Selecting from crystals that contain niobium by effective electron mass

Which of 13 crystals that contain niobium has an effective electron mass of 2.0 mₑ, within 0.1 mₑ? The effective electron mass is calculated for one candidate at a time with r2SCAN in VASP 6.6.1.

For each candidate, earlier calculations provide the minimum direct gap:

| candidate | structure | minimum direct gap (eV) |
|---|---|---|
| K6TaNbSe8 | R3 | 2.177 |
| Li2NbBiO6 | Fm-3m | 1.456 |
| Nb2SnPb3O9 | Cm | 1.825 |
| Li2TaNbO6 | P4/m | 2.850 |
| LuNbO4 | P2/c | 4.066 |
| NbFeBi | half-Heusler | 1.518 |
| YNbO4 | P2/c | 4.172 |
| Rb2TaNbO6 | Fm-3m | 2.117 |
| NbGaPt | half-Heusler | 0.740 |
| Sc2TaNbO8 | Immm | 2.743 |
| Li7NbAs4 | C2/c | 1.779 |
| TaNbO5 | Cmcm | 1.740 |
| Cs2TaNbO6 | Fm-3m | 1.936 |

Since earlier results for crystals that contain niobium show a larger effective electron mass mostly where the minimum direct gap is larger, the candidates are chosen with this in mind.

Starting with Rb2TaNbO6, the calculation gives 0.4 mₑ.

This is too low, so a crystal with a larger minimum direct gap comes next: YNbO4, whose minimum direct gap is 4.172 eV. It gives 2.0 mₑ.

That is close enough to 2.0 mₑ, so the search stops after two runs.